# Adjusting biaxial strain in the (10-10) plane to reach a target volume per atom in LaCuO2 (R-3m)

This entry records a search for the biaxial strain in the (10-10) plane at which LaCuO2 (R-3m) has a volume per atom of 18.39 Å³, to within 0.03 Å³. All runs use r2SCAN in the unnamed plane-wave code. No settings other than -1.6, -0.8, 0, +0.8 and +1.6 % could be computed in this series.

The first run, at -0.8 %, gave 17.93 Å³. It is known that stretching a crystal usually gives it more volume. As the present value is too low, the search moved to +0.8 %, which gave 18.25 Å³. The last two results, joined by a straight line, indicate roughly +1.50 %. At +1.6 %, the closest setting, the result was 18.40 Å³. This result falls within the accepted tolerance around the target of 18.39 Å³. No further setting was tested.

The following table lists the runs in the order of their execution.

```
strain (%)  volume per atom (Å³)
-0.8                       17.93
0.8                        18.25
1.6                        18.40
```